### Adjusting the biaxial strain in the (001) plane to give SiGeO4 (I4_1md) a chosen in-plane stress

Here I looked for the biaxial strain in the (001) plane that gives SiGeO4 (I4_1md) an in-plane stress of -2.181 GPa, allowing a deviation of 0.400 GPa. All runs used PBEsol in VASP. One thing to be aware of is that the setting cannot be varied freely. Runs are possible at -1, -0.5, +0.5 and +1 % and at no other values.

At +0.5 %, the starting point, the result is 2.086 GPa. The current result is too high, and more stretching needs more tensile stress. Putting those two together, the next setting to try was -1 %. It gave -4.590 GPa. If the value changed linearly, the target would be reached near -0.46 %. So the next run is at -0.5 %, the nearest setting available, giving -2.224 GPa. This result is within the tolerance, which ends the search.